Target for this search: a volume per atom of 11.609 Å³ for Hf5CN4 (R-3m), within 0.030 Å³, set by choosing the biaxial strain in the (0001) plane. The runs are done with MACE-MPA-0 in MACE. We can run the calculations at -1.5, 0, +1.5 and +3 %, and at no other settings.

The first run, at +3 %, gives 12.228 Å³. The value so far is too high. Because stretching a crystal usually gives it more volume, the next run uses +1.5 %, which gives 12.005 Å³.

A straight line through the last two runs reaches the target at about -1.2 %. The nearest available setting is -1.5 %, which gives 11.592 Å³. After three runs, -1.5 % gives 11.592 Å³, which is close enough to 11.609 Å³.